We search among 9 crystals that contain indium for one whose formation energy equals -0.21 eV/atom to within 0.05 eV/atom. Each candidate is calculated in turn, using LDA in CP2K 2026.2. Earlier calculations give the volume per atom of each candidate, and these values are listed in the table below.

```
candidate             structure  volume per atom (Å³)
Cr3InN                    Pm-3m                  11.3
AlIn3SbAsP2                  Cm                  26.2
AlInO3         cubic perovskite                   9.6
Ga2InBiSb2                 P3m1                  30.7
In2SbAs                   P-4m2                  30.6
InSb                  NiAs type                  27.3
Al2InBP4                   P3m1                  19.0
ScAl6Ga4InN12                P1                  11.2
ScIn2BiP2                 P-6m2                  28.4
```

The choice of candidates is guided by what earlier results show for crystals that contain indium, namely that those with a larger volume per atom mostly have a higher formation energy. The search begins with ScIn2BiP2, which yields 0.06 eV/atom. That result is too high, so a crystal with a smaller volume per atom comes next: InSb, whose volume per atom is 27.3 Å³. It gives 0.02 eV/atom. Since the value lies above the target, we turn to a crystal with a smaller volume per atom, namely AlIn3SbAsP2 with 26.2 Å³, and obtain -0.22 eV/atom. Because this result meets the target of -0.21 eV/atom within the tolerance, this crystal is the one the search was after.